A search of crystals that contain aluminium for a prescribed formation energy

The question considered here is which of 12 crystals that contain aluminium has a formation energy of -0.487 eV/atom, within 0.020 eV/atom. The formation energy is calculated for one candidate at a time with PW91 in GPAW. Previous calculations have established the volume per atom of all candidates. The values are collected in the table that follows.

| candidate | volume per atom (Å³) |
|---|---|
| TiAl3 (I4/mmm) | 15.967 |
| AlGa4InP6 (P3m1) | 21.976 |
| ScAlInN3 (P3m1) | 10.956 |
| Al2SbAs (Pmn2_1) | 26.564 |
| Al3Rh (Cu3Au type) | 14.630 |
| Al4As3P (Amm2) | 22.805 |
| Al4Sb2AsP (Pm) | 25.761 |
| AlGaCu2O4 (P-3m1) | 10.904 |
| AlIn3As4 (P-43m) | 27.756 |
| AlGaInAs3 (Imm2) | 25.439 |
| Al2AsP (Pmm2) | 22.132 |
| VAl3 (I4/mmm) | 14.803 |

The selection is guided by a trend found earlier for crystals that contain aluminium: those with a larger volume per atom tend to have a higher formation energy.

1. The first candidate is ScAlInN3, for which the formation energy comes out as -0.854 eV/atom.
2. Since the value is too low, TiAl3 is calculated next, its volume per atom (15.967 Å³) being larger. The result is -0.402 eV/atom.
3. A straight line through the preceding two results points to a volume per atom of about 15.025 Å³. The candidate nearest this value is VAl3 (14.803 Å³), for which -0.290 eV/atom is obtained.
4. The outcome for VAl3 departs from what the volume per atom would suggest, moving away from the target. With this in mind, the search is continued. Since the value is too high, Al3Rh is calculated next, its volume per atom (14.630 Å³) being smaller. The result is -0.483 eV/atom.

The search thus ends with this crystal, whose value matches the target of -0.487 eV/atom within the tolerance.